We searched 10 crystals of space group P3m1 for one with a maximum zone-centre phonon frequency without LO shift of 472.6 cm⁻¹, within 10.0 cm⁻¹, computing the maximum zone-centre phonon frequency without LO shift of each candidate in turn with rev-vdW-DF2 in VASP 6.6.1.

Earlier calculations provide the volume per atom for the candidates, as summarised in the table.

```
candidate  volume per atom (Å³)
SnSO                      17.92
GaInN2                    13.68
HfSeS                     23.38
IrSO                      14.39
BaSnCO                    20.73
HfPtSe2S2                 21.79
CdGeSe                    23.43
WMoTeSe3                  21.71
B2CO                       7.46
AlSiPS                    21.26
```

Among crystals of space group P3m1, a larger volume per atom has mostly gone with a lower maximum zone-centre phonon frequency without LO shift in earlier results, and this guides which candidate to try.

For WMoTeSe3, the first candidate, the maximum zone-centre phonon frequency without LO shift is 336.6 cm⁻¹.

The value is below the target, and the next candidate therefore has a smaller volume per atom. For BaSnCO, with 20.73 Å³, the result is 474.1 cm⁻¹.

The result falls within the tolerance, so this is the crystal the search was looking for.